This search looked for the strain along [0001] under uniaxial stress that brought the volume per atom of CrFeO3 (R32) to 9.71 Å³, with a tolerance of 0.01 Å³, using rigid-ion Morse in LAMMPS. The workflow allowed runs at -1, 0, +1 and +2 % and at no other settings.

At -1 %, the first run gave 9.63 Å³. The current value was too low, and stretching a crystal usually gives it more volume. Accordingly, 0 % was chosen as the next setting. Its run gave 9.67 Å³. The last two runs, joined by a straight line, pointed to about +1.0 %. At +1 %, the closest available setting, the result was 9.71 Å³. With the result within the tolerance around the target of 9.71 Å³, the search was complete after three runs.